A minimum optical phonon frequency of 108.4 cm⁻¹, within 3.0 cm⁻¹, is looked for among 9 crystals that contain indium. Candidates are calculated singly with SevenNet-l3i5+D3(BJ) in SevenNet.

Known values of mean atomic mass for all candidates are given in the following table.

```
candidate   structure  mean atomic mass (u)
Sc4InN5        I4/mmm                    36
ScInCdO4          R3m                    48
InBiPCl           R3m                    98
Al3In2As5          C2                    69
Y2GaInN4        P-42m                    52
La2In2N3F3         Pm                    61
ScIn3O6            R3                    49
ZnInTlO4          R3m                    64
Al3InO6            R3                    29
```

Previous calculations on crystals that contain indium mostly show a lower minimum optical phonon frequency for those with a higher mean atomic mass. The search was guided accordingly. For ScIn3O6, the first candidate, a minimum optical phonon frequency of 129.1 cm⁻¹ is calculated. With the result above the target, La2In2N3F3 is calculated next, as its mean atomic mass of 61 u is higher. This yields 49.7 cm⁻¹. Fitting a straight line to the last two results gives a mean atomic mass of about 52 u. So Y2GaInN4 is next, at 52 u. Its result is 105.5 cm⁻¹. This crystal is therefore the one that was sought, and the search ends after three runs.